# Looking through films with (110) faces for the right ionisation energy

Among 11 films with (110) faces, we are looking for an ionisation energy of 9.173 eV, within 0.200 eV, calculating one candidate after another with PBE0@PBE in GPAW 26.7.0. For the geometry, we relied on structures relaxed earlier with PBEsol.

We already have the band gap for all candidates from earlier work, as follows.

| candidate | crystal structure | film | band gap (eV) |
|---|---|---|---|
| Si2N2O(110) | Cmc2_1 | 4.7 Å | 5.60 |
| SiGe(110) | zinc blende | 7.9 Å, H-capped | 2.49 |
| In2Ge2O7(110) | C2/m | 15.7 Å | 4.12 |
| PbTe(110) | rock salt | 13.6 Å | 1.80 |
| SnSiO4(110) | C222_1 | 5.1 Å | 5.19 |
| NaC(110) | I4_1/acd | 7.1 Å | 5.32 |
| AlGaInSb2P(110) | C222_1 | 5.7 Å | 1.83 |
| SiTe2(110) | I-42d | 15.5 Å | 2.23 |
| BaSrO2(110) | P4/mmm | 8.0 Å | 3.83 |
| InP(110) | – | 8 Å, P at the surface | 2.65 |
| SiC(110) | zinc blende | 9.2 Å, H-capped | 3.63 |

Among films with (110) faces, a larger band gap has mostly gone with a higher ionisation energy in earlier results, so that is our guide here.

Starting with PbTe(110), we get an ionisation energy of 5.313 eV.

Since we fell short, the next candidate is SnSiO4(110), whose band gap is larger at 5.19 eV. It comes out at 9.962 eV.

To bring the value down to the target, we chose a crystal with a smaller band gap, namely BaSrO2(110) at 3.83 eV. The result is 4.575 eV.

The result is below the target, so the next pick has a larger band gap. That is In2Ge2O7(110), with 4.12 eV, and it gives 9.172 eV.

So this is the crystal we were looking for, and the search ends after four runs.